Calculations with GFN1-xTB in tblite 0.8.0 were used to find the pressure that brought the lattice parameter a of B6PN5 (P-62m) to 4.549 Å, within 0.001 Å. We could run the calculations at 0, 1.5, 3, 4.5 and 6 GPa, and at no other settings.

Started at 0 GPa. Result: 4.567 Å. Result too high. Because pressure usually shortens the lattice parameters, the search moved to 1.5 GPa, which returned 4.562 Å.

A linear estimate placed the target at about 5.4 GPa. The run was made at 6 GPa instead, as the nearest possible setting, and gave 4.549 Å. This result was close enough to the target of 4.549 Å, within the tolerance, and the search was finished.